## The share of In replaced by Al at which In4As3P (Pmm2) reaches a given volume per atom

The runs below search for the share of In replaced by Al that gives In4As3P (Pmm2) a volume per atom of 27.65 Å³, allowing 0.30 Å³ either way. They were done with PBEsol in SIESTA. The data set contains runs for 0, 25, 50, 75 and 100 %, and for no other settings.

Starting at 100 %, the calculation gives 22.52 Å³. The first run used a setting at one end of the available range, and its value came out too low. Only settings on one side of it remain, so the next run uses 50 %. It gives 24.97 Å³. That moved toward the target without reaching it. Going further, to 25 %, gives 26.33 Å³. From a straight line through the last two points, the target lies at about 1 %. The run at 0 %, which is closest to that, gives 27.85 Å³. This is within the tolerance, and the search ends after four runs.